In this exercise, the density of 9 crystals of space group P3m1 is calculated one candidate at a time, using MACE-MPA-0 in MACE, until one comes within 0.2 g/cm³ of 5.2 g/cm³. The following table gives the known mean atomic mass for each candidate.

| candidate | mean atomic mass (u) |
|---|---|
| Cu4SiGeO8 | 34.5 |
| GaCuSeO | 57.1 |
| Co2NiRh | 69.9 |
| Mg3ZnO4 | 25.3 |
| Si7GeSnC7 | 29.5 |
| Nb4VAlN6 | 44.5 |
| Mg2Cd2HgSe5 | 86.9 |
| In3CoCu | 93.4 |
| ZnHg2Te2S | 125.6 |

Among crystals of space group P3m1, a higher mean atomic mass has mostly gone with a higher density in earlier results. This helps us decide which candidate to try.

For Si7GeSnC7, the first candidate, the calculated density is 4.0 g/cm³.

The result is below the target, so we move to a crystal with a higher mean atomic mass. We choose GaCuSeO (57.1 u), which gives 5.5 g/cm³.

A linear estimate from the last two results suggests a mean atomic mass of about 51.6 u. Among those left, Nb4VAlN6 is nearest, with 44.5 u. Its result is 7.2 g/cm³.

Contrary to the rule of thumb, Nb4VAlN6 takes us further from the target. Clearly the mean atomic mass does not decide everything, but we carry on. Since the value is too high, we try Cu4SiGeO8, whose mean atomic mass is lower at 34.5 u. The result is 5.2 g/cm³.

This is the crystal we were looking for, so the search stops here.